For Zr2TiO6 (Immm), we search for the pressure that brings the lattice parameter b to 5.0188 Å, within 0.0030 Å. Each run uses rigid-ion Morse in LAMMPS 22 Jul 2025. Only the settings 0, 1.5, 3 and 6 GPa are available for a run, and the search stays within them.

A first run at 0 GPa returns 5.0466 Å. At this point the value is too high. The next run uses 3 GPa, because pressure usually shortens the lattice parameters, and it gives 5.0289 Å. A straight line through the last two runs reaches the target at about 4.7 GPa. The nearest available setting is 6 GPa, and it gives 5.0122 Å. No available setting meets the target of 5.0188 Å. The neighbouring settings 3 GPa and 6 GPa bracket it, yet both miss the tolerance. Of the two, 6 GPa comes closest at 5.0122 Å, and a linear interpolation places the target near 4.8 GPa.